The task is to find the uniaxial strain along z at which the pressure of CdS (zinc blende) reaches 0.74 GPa, within 0.06 GPa. We answer this with r2SCAN calculations in the unnamed plane-wave code. The available settings are -3, -2.5, -2, -1.5, -1 and −0.5 %. Nothing in between can be computed.

The first run, at −2.5 %, gives 1.61 GPa. A value that is too high has to be corrected, and because stretching a crystal lowers the pressure in it, the correction means going to −2 %. That run gives 1.27 GPa. Fitting a straight line to the last two points gives about −1.22 %. The closest setting we can use is −1 %, with a result of 0.62 GPa. The runs at −2 % and −1 % bracket the target. We go to −1.5 %, between them, and get 0.94 GPa. The target of 0.74 GPa lies between the results for the neighbouring settings −1.5 % and −1 %, but neither result is within the tolerance. The closer of the two is −1 %, with 0.62 GPa. A straight line between the two results reaches 0.74 GPa at about −1.19 %.